In this example we wanted to know at which strain along [0001] under uniaxial stress the minimum direct gap of Ga3AlN4 (P3m1) reached 2.45 eV, within 0.01 eV. We answered this with PBEsol+D3 calculations in SIESTA. We could only run calculations at -1.6, -0.8, 0, +0.8 and +1.6 %, so we limited the search to these settings.

We began with a run at +0.8 %, which gave 2.30 eV. We were below the target and did not yet know the direction, so we tested -0.8 %. The result was 2.45 eV. This was within the tolerance, so the search stopped here.